**Finding a target density of states near the Fermi level among films that contain vanadium**

The task is to find, among 12 films that contain vanadium, one with a density of states near the Fermi level of 0.49 states/eV per atom, to within 0.03 states/eV per atom. Each candidate is calculated separately with PBE in VASP. The table below lists the mean nearest-neighbour distance of each candidate, taken from earlier calculations.

| candidate | crystal structure | film | mean nearest-neighbour distance (Å) |
|---|---|---|---|
| VC(001) | rock salt | 6.3 Å | 2.01 |
| VMoAs2(10-10) | P-3m1 | 5.7 Å | 2.54 |
| NbVN2(11-20) | P-6m2 | 7.2 Å | 2.03 |
| VMoN2(11-20) | P-6m2 | 8.5 Å | 2.04 |
| TaVC(11-20) | P3m1 | 6.1 Å | 2.03 |
| Ta2VCN2(010) | Amm2 | 13.6 Å | 1.99 |
| TiTa2VSi4(100) | – | 7 Å, V at the surface | 2.54 |
| VB(110) | rock salt | 6.1 Å | 2.09 |
| VMnP(100) | P4/nmm | 3.5 Å | 2.39 |
| TaV(100) | Cmmm | 6.4 Å | 2.61 |
| V2SeO3(100) | – | 9 Å, Se at the surface | 1.95 |
| Ta2VC3(10-10) | P-3m1 | 8.1 Å | 2.04 |

Earlier data on films that contain vanadium show a tendency that helps here. Those with a larger mean nearest-neighbour distance mostly also have a higher density of states near the Fermi level, and the next candidate is chosen accordingly. The first candidate is TaVC(11-20), with a density of states near the Fermi level of 1.02 states/eV per atom. That is too high, so the next candidate has a smaller mean nearest-neighbour distance: V2SeO3(100), with 1.95 Å. It gives 0.46 states/eV per atom. This crystal meets the target of 0.49 states/eV per atom, and the search stops after two runs.